We now ask which of 13 crystals of space group P4/mmm has a Debye temperature of 772 K, within 20 K. The Debye temperature is calculated with PBEsol in Quantum ESPRESSO, one candidate at a time.

From earlier calculations, the volume per atom of each candidate is already known. The values are listed below.

```
candidate  volume per atom (Å³)
FeNiPt2                   13.18
TiZnIr2                   13.87
SrCaO2                    15.29
CsRbI2                    52.38
K2PtCl4                   28.22
ZrTiN2                    10.69
SrCaS2                    24.58
Na2TaNbO6                 12.22
NiPd                      12.64
K2TaNbO6                  12.67
ZnPt                      13.90
Rb2TaNbO6                 12.99
Ti2RuMo                   14.67
```

The choice is guided by what earlier results show for crystals of space group P4/mmm. Within this group, a larger volume per atom mostly comes with a lower Debye temperature.

We begin with SrCaO2, which gives 524 K.

Since the value is too low, the next candidate should have a smaller volume per atom. We take ZrTiN2, with 10.69 Å³, which gives 774 K.

This is close enough to the target, so we have found the crystal in question.